We calculate the Fermi velocity of 10 crystals that contain bismuth one by one with PBEsol in Quantum ESPRESSO until one reaches 7.34 ×10⁵ m/s within 0.30 ×10⁵ m/s.

The table below lists the known mean atomic mass of every candidate.

| candidate | structure | mean atomic mass (u) |
|---|---|---|
| NiReBi | half-Heusler | 151.3 |
| HfCdBi2 | R-3m | 177.2 |
| PtBi | NiAs type | 202.0 |
| NaPtRhBi | F-43m | 132.5 |
| GaTlBi2 | P4/mmm | 173.0 |
| AgBiTe2 | R-3m | 143.0 |
| TiCdBi2 | R-3m | 144.6 |
| CoBi | NiAs type | 134.0 |
| MnBi | NiAs type | 132.0 |
| PbBi | rock salt | 208.1 |

Among crystals that contain bismuth, a higher mean atomic mass mostly goes with a higher Fermi velocity, according to earlier results. The search uses this to pick the next candidate.

1. The search starts at PtBi, whose Fermi velocity is 8.96 ×10⁵ m/s.
2. This is too high, so we turn to a crystal with a lower mean atomic mass: HfCdBi2, with 177.2 u, which gives 7.17 ×10⁵ m/s.

With this value within the tolerance, the search has found its crystal after two runs.